We sought the biaxial strain in the (010) plane at which the density of Ge2SeS (Pmn2_1) reaches 4.681 g/cm³, within 0.009 g/cm³. The density was calculated with rev-vdW-DF2 in VASP. Only 0, +0.8, +1.6 and +2.4 % are available as settings for the runs.

Starting at 0 %, we obtain 4.796 g/cm³. The current result is too high. Because stretching a crystal usually lowers its density, the search moved to +1.6 %, which gave 4.679 g/cm³. The result is close enough to 4.681 g/cm³, so no further runs were needed. From interpolation between the runs, we estimate that 4.681 g/cm³ is met exactly at about +1.573 %.